Biaxial strain in the (001) plane as a control parameter for the Fermi velocity of MgAg3 (Cu3Au type)

The aim was to identify the biaxial strain in the (001) plane at which MgAg3 (Cu3Au type) has a Fermi velocity of 12.716 ×10⁵ m/s, within 0.070 ×10⁵ m/s. To this end, WC calculations were carried out with SIESTA. The search is limited to the values -2.4, -1.6, -0.8 and 0 %, at which calculations can be performed.

A value of 13.127 ×10⁵ m/s resulted from the initial run at 0 %.

The first run sat at the edge of the available settings and exceeded the target. The search therefore moved inward to -1.6 %, where the result was 12.516 ×10⁵ m/s.

Linear estimation from the last two runs gives approximately -1.08 %. The calculation was therefore performed at -0.8 %, the nearest setting available, and gave 12.862 ×10⁵ m/s.

No setting was found that meets the tolerance. The results for -1.6 % and -0.8 %, two neighbouring settings, lie on either side of 12.716 ×10⁵ m/s. With 12.862 ×10⁵ m/s, -0.8 % comes closest. Interpolating linearly between the two results gives an estimate of about -1.14 %.